Searching crystals of the CsCl type for a target bulk modulus

The task is to find, among 12 crystals of the CsCl type, one with a bulk modulus of 171.48 GPa within 6.00 GPa. Candidates are calculated one after another using LDA in SIESTA. Earlier calculations have already provided the mean nearest-neighbour distance for all the candidates, which are listed here.

| candidate | mean nearest-neighbour distance (Å) |
|---|---|
| MgAu | 2.7995 |
| MnNi | 2.4513 |
| AlPd | 2.6151 |
| PtSn | 2.8625 |
| AlRh | 2.5573 |
| NiSn | 2.7003 |
| CoPb | 2.7809 |
| MnAu | 2.7055 |
| VMn | 2.4388 |
| AlCo | 2.4196 |
| AlPt | 2.6372 |
| AlIr | 2.5739 |

Previous work on crystals of the CsCl type shows that a larger mean nearest-neighbour distance mostly comes with a lower bulk modulus, which gives us a sensible order in which to try the candidates.

1. Our first candidate, AlRh, gives 220.85 GPa.
2. The value lies above the target, and the next choice is therefore NiSn, with a larger mean nearest-neighbour distance of 2.7003 Å. Its result is 147.59 GPa.
3. A straight line through the last two results puts the target at a mean nearest-neighbour distance of about 2.6537 Å. Of the remaining candidates, AlPt comes nearest (2.6372 Å), and it gives 207.22 GPa.

Over three runs, no crystal matched. Taking the results and the search rule together, the mean nearest-neighbour distance of the crystal sought ought to lie between 2.6372 Å and 2.7003 Å. No candidate left untried has a value in that range, so the search ends here. The best result was 147.59 GPa, for NiSn.